The question is which biaxial strain in the (110) plane brings the mean nearest-neighbour distance of Si3Sn (P-4m2) to 2.449 Å, within 0.002 Å. Calculations with PBE in CP2K answer it. The available settings are -1, 0, +1 and +2 %. No others can be run.

Starting at 0 % yields 2.458 Å.

The value so far is too high. It is known that stretching a crystal usually moves its atoms apart. This points to −1 %. The run there gave 2.448 Å. The search is done. The setting −1 % gives 2.448 Å, which meets the target.